**Locating a prescribed maximum zone-centre phonon frequency without LO shift within a set of crystals of the CsCl type**

Out of 10 crystals of the CsCl type, one is sought whose maximum zone-centre phonon frequency without LO shift equals 211 cm⁻¹ within 3 cm⁻¹. The maximum zone-centre phonon frequency without LO shift is computed candidate by candidate with PET-OMat-S in UPET 0.3.1.

Previous calculations have determined the volume per atom of all candidates. The table gives these results.

| candidate | volume per atom (Å³) |
|---|---|
| InRh | 17.0 |
| NiSi | 11.2 |
| AgMo | 16.6 |
| BaIn | 39.2 |
| TiNb | 17.5 |
| AlPt | 14.8 |
| CdCu | 16.3 |
| NiCu | 11.2 |
| CuRh | 13.1 |
| InIr | 17.2 |

In crystals of the CsCl type, the maximum zone-centre phonon frequency without LO shift and the volume per atom have mostly varied in opposite directions in earlier results. The search relies on this tendency when choosing candidates.

The calculation begins with AgMo and yields 166 cm⁻¹. Since the result is too low, a candidate with a smaller volume per atom is chosen. NiSi has a volume per atom of 11.2 Å³ and gives 223 cm⁻¹. A straight line through the last two results puts the target at a volume per atom of about 12.3 Å³. Of the remaining candidates, CuRh comes nearest, with 13.1 Å³. It gives 232 cm⁻¹. Contrary to the expected trend, CuRh takes the value further from the target. This shows that the volume per atom is not the only factor. The search continues. Since the result is too high, a candidate with a larger volume per atom is chosen. CdCu has a volume per atom of 16.3 Å³ and gives 154 cm⁻¹. A linear estimate from the last two results places the target near a volume per atom of 14.0 Å³. The closest remaining candidate is AlPt, at 14.8 Å³. Its result is 209 cm⁻¹. This crystal is therefore the one sought, and the search ends.